Among 14 sheets that contain selenium, I looked for one with an electron affinity of 5.1 eV within 0.1 eV, calculating the electron affinity with rev-vdW-DF2 in VASP for one candidate at a time. For the geometries, I used structures relaxed beforehand with a different method, PBE+D3(BJ). From earlier calculations, I compiled the band gap of all candidates, as listed below.

| candidate | form | band gap (eV) |
|---|---|---|
| GeSnSe4 | single layer | 0.20 |
| GeAsSe | 2 layers | 1.60 |
| W2SeS3 | single layer | 1.82 |
| WMoSe4 | single layer | 1.52 |
| Zr2HfSe6 | 2 layers | 0.28 |
| HfSe2 | single layer | 0.49 |
| ZrHf2Se6 | 2 layers | 0.33 |
| Mo2SeS3 | single layer | 1.70 |
| Bi2Te2Se | single layer | 0.87 |
| InSe | 2 layers | 0.95 |
| GaSe | 2 layers | 1.42 |
| ZrHf3Se7S | 2 layers | 0.38 |
| ReSeS | 2 layers | 1.26 |
| MoSe2 | single layer | 1.56 |

For sheets that contain selenium, previous results indicate that the electron affinity is mostly smaller when the band gap is larger. This guided my selection.

The first candidate was Mo2SeS3, for which I obtained an electron affinity of 4.2 eV. The value falls short of the target. I therefore chose a candidate with a smaller band gap, namely Bi2Te2Se (0.87 eV), and obtained 4.7 eV. Drawing a straight line through the two most recent points, I expect the target at a band gap of roughly 0.21 eV. I therefore calculated GeSnSe4, whose band gap of 0.20 eV is the closest left, and obtained 5.7 eV. A straight line through the last two results puts the target at a band gap of about 0.60 eV. Of the remaining candidates, HfSe2 comes closest, at 0.49 eV, and it gave 5.2 eV. This matches the target of 5.1 eV within the tolerance, so the search ended here after four runs.